# Matching a target shear modulus within crystals of space group Pmmm

This search covers 15 crystals of space group Pmmm. It looks for a shear modulus of 104 GPa, within 4 GPa. Each run is a PET-OMat-S calculation in UPET for a single candidate. Input data: the mean nearest-neighbour distance of each candidate, from earlier calculations.

| candidate | mean nearest-neighbour distance (Å) |
|---|---|
| Mg2Cd2Te3Se | 2.93 |
| Zn2NiPt | 2.59 |
| Hf2TiNbO8 | 2.04 |
| CuRh3 | 2.65 |
| Cr3NiC4 | 2.03 |
| TiTaNb2O8 | 2.02 |
| TiAlCoMo | 2.58 |
| Na2In3Pb3 | 3.39 |
| Fe3Co3Ni2 | 2.48 |
| TiVSi2 | 2.55 |
| MnFeNiPd | 2.62 |
| MnMoB4 | 1.93 |
| CoPdPtRu | 2.68 |
| CsSnIBrCl | 3.16 |
| HfCrGa4 | 2.63 |

Earlier results cover crystals of space group Pmmm. Within this group, the shear modulus is mostly lower when the mean nearest-neighbour distance is larger. This trend guides the next choice. First, CoPdPtRu is tried. Its shear modulus is 97 GPa. Since the value is too low, Zn2NiPt follows. Its mean nearest-neighbour distance of 2.59 Å is smaller. The calculation gives 62 GPa. The result for Zn2NiPt moved away from the target. This goes against the rule of thumb. The mean nearest-neighbour distance is not all that counts. Since the value is too low, Hf2TiNbO8 follows. Its mean nearest-neighbour distance of 2.04 Å is smaller. The calculation gives 92 GPa. The last result is too low. A crystal with a smaller mean nearest-neighbour distance is next. This is MnMoB4, with a mean nearest-neighbour distance of 1.93 Å. It gives 133 GPa. The last two results define a straight line. It reaches the target near a mean nearest-neighbour distance of 2.01 Å. TiTaNb2O8 is the nearest candidate left, at 2.02 Å. It gives 103 GPa. This crystal is the one sought. The search ends after five runs.